### Search over pressure for a chosen change in volume per atom in K4Cd2CS2 (P4/mmm)

At which pressure does the change in volume per atom of K4Cd2CS2 (P4/mmm) come to -2.6 %, within 0.3 %? Calculations with PET-OMat-S in UPET are used to answer this. Calculations are available only at the following settings: 0.5, 1, 1.5 and 2 GPa.

Starting at 2 GPa, the result is -8.8 %. With the first value too low at an end of the available range, all remaining settings lie on one side of it. Next comes 1 GPa, at which the result is -5.0 %.

A linear estimate from the last two runs puts the target at about 0.37 GPa. The closest setting available is 0.5 GPa, and it gives -2.7 %. This value is acceptable, being within the tolerance, and the search concludes with three runs in all.